# Matching a desired Young's modulus within a set of elemental crystals

Which of 10 elemental crystals has a Young's modulus of 51 GPa, within 10 GPa? To find out, we calculate the Young's modulus of one candidate after another with revPBE in GPAW.

The table below gives the mean nearest-neighbour distance of the candidates, as obtained in earlier calculations.

| candidate | mean nearest-neighbour distance (Å) |
|---|---|
| Ir (fcc) | 2.74 |
| Nb (bcc) | 2.88 |
| Si (diamond) | 2.38 |
| Sn (diamond) | 2.90 |
| Pt (fcc) | 2.82 |
| Ti (fcc) | 2.93 |
| Ta (bcc) | 2.89 |
| Au (fcc) | 2.97 |
| W (bcc) | 2.76 |
| Ge (diamond) | 2.51 |

Since earlier results for elemental crystals show that a larger mean nearest-neighbour distance mostly goes with a lower Young's modulus, the mean nearest-neighbour distance serves as a guide in this search.

A first calculation, for W, yields 381 GPa. That is above the target, so we choose Au, whose mean nearest-neighbour distance of 2.97 Å is larger. It gives 51 GPa. Since this is within the tolerance of the target, no further crystals need to be examined.